### Pressure and the minimum direct gap of Ga2CdS4 (I-4): locating a target value

The task is to find the pressure at which Ga2CdS4 (I-4) has a minimum direct gap of 3.292 eV. A deviation of 0.008 eV is allowed. Each run is a calculation with HSE03, done in VASP 6.6.1. All structures were first relaxed. This was done with PBEsol. Only the following settings can be computed: 0, 1.5, 3 and 6 GPa.

Start with 0 GPa. The calculation returns 3.183 eV. The first run used a setting at one end of the range, and its value is too low. Only settings on one side remain. The next run uses 1.5 GPa. It gives 3.251 eV. A straight line through the last two runs reaches the target at about 2.4 GPa. The nearest setting available is 3 GPa. It gives 3.296 eV. The result lies within the tolerance. We are done after three runs.